Calculations with PBEsol in VASP are made for one candidate after another, to find which of 11 crystals that contain arsenic has an effective hole mass of 0.524 mₑ within 0.020 mₑ. From earlier calculations, the candidates have the following values of band gap.

| candidate | band gap (eV) |
|---|---|
| Al5Sb3As2 (Imm2) | 0.877 |
| Al8As5P3 (Pm) | 1.177 |
| Al6Sb3As2P (Cm) | 0.400 |
| Al4Bi2SbAs (P-42m) | 0.300 |
| RbYMg4As4 (P2/m) | 0.702 |
| Al6Sb2AsP3 (Pm) | 0.579 |
| Ag6AsPS6 (R3) | 0.946 |
| In5AsP4 (Cm) | 0.341 |
| Ru3OsAs8 (C2/m) | 0.509 |
| BaLiAs (P6_3/mmc) | 0.796 |
| VPb2AsO6 (Amm2) | 1.121 |

Previous calculations on crystals that contain arsenic show a tendency for the effective hole mass to be larger when the band gap is larger, and this informs the selection. The first candidate is Al6Sb2AsP3, whose effective hole mass comes out as 0.271 mₑ. Since the result is too low, VPb2AsO6 is chosen next for its larger band gap of 1.121 eV. The result is 0.557 mₑ. As the value is above the target, Ag6AsPS6 is tried next, having a smaller band gap (0.946 eV). It yields 0.515 mₑ. This crystal fulfils the requirement. No further candidates are examined.